We sought, among 10 single layers, a crystal with an effective electron mass of 0.665 mₑ to within 0.020 mₑ. Candidates were calculated one after another with r2SCAN using VASP 6.6.1. These calculations were performed on structures relaxed earlier with PBEsol. Values of the band gap from earlier calculations are collected for all candidates in the following table.

| candidate | band gap (eV) |
|---|---|
| Zr2SeS3 | 1.0 |
| Zr3HfSe6S2 | 0.7 |
| MgSn3O4 | 3.0 |
| HfSn3Se6S2 | 0.6 |
| Zr8TeSe3S12 | 0.8 |
| Pb3ICl5 | 3.3 |
| Bi4Sb2Te3S6 | 0.9 |
| MgZnSn6O8 | 3.1 |
| Bi4Sb2Te9 | 1.0 |
| Ba3ICl5 | 5.5 |

Among single layers, a larger band gap has mostly been found together with a larger effective electron mass in earlier results, and the selection of candidates was guided accordingly.

The calculation for Zr2SeS3, taken first, gives 0.450 mₑ. The value lies below the target. The next candidate, MgSn3O4, has a larger band gap of 3.0 eV and gives 0.653 mₑ. This agrees with the target of 0.665 mₑ within the tolerance, so this crystal is the one sought, identified after two runs.